Target for Cr2O3 (R-3c): mean nearest-neighbour distance of 1.9646 Å, tolerance 0.0020 Å. The setting varied is pressure. Calculations use PBE in GPAW 26.7.0. Only 0, 2.5, 5, 7.5 and 10 GPa are open for calculation.

First run at 7.5 GPa gives 1.9442 Å. As pressure usually brings the atoms closer together, a value that is too low calls for a step toward 5 GPa. That run gives 1.9521 Å. Drawing a line through the last two results gives about 1.0 GPa. At 0 GPa the result is 1.9694 Å. Straight-line estimate: 1.4 GPa. Next run at 2.5 GPa, the nearest available, returns 1.9604 Å. The search ends without a match. The target of 1.9646 Å falls between the results for 0 GPa and 2.5 GPa, two neighbouring settings, and both miss the tolerance. 2.5 GPa comes closest, with 1.9604 Å. Linear interpolation puts the target near 1.3 GPa.

All runs described above are listed below in the order they were made.

| pressure (GPa) | mean nearest-neighbour distance (Å) |
|---|---|
| 7.5 | 1.9442 |
| 5 | 1.9521 |
| 0 | 1.9694 |
| 2.5 | 1.9604 |